### Finding the shear strain between [1-100] and [0001] that gives EuYAl6Ru4 (P6/mmm) its target mean nearest-neighbour distance

We look for the shear strain between [1-100] and [0001] that gives EuYAl6Ru4 (P6/mmm) a mean nearest-neighbour distance of 2.643 Å, to within 0.001 Å, using PET-OMat-S in UPET. We can run the calculations only at 0, +0.75, +1.5 and +2.25 %.

The run at 0 % gives 2.662 Å. The first run sits at an end of the available settings and comes out too high. That leaves settings on one side only. Next is +0.75 %, which gives 2.655 Å. We fit a straight line to the last two runs, which hits the target near +2.04 %. The run at +2.25 %, closest to that, gives 2.643 Å. We stop at +2.25 %, where the value of 2.643 Å meets the target. The search uses three runs.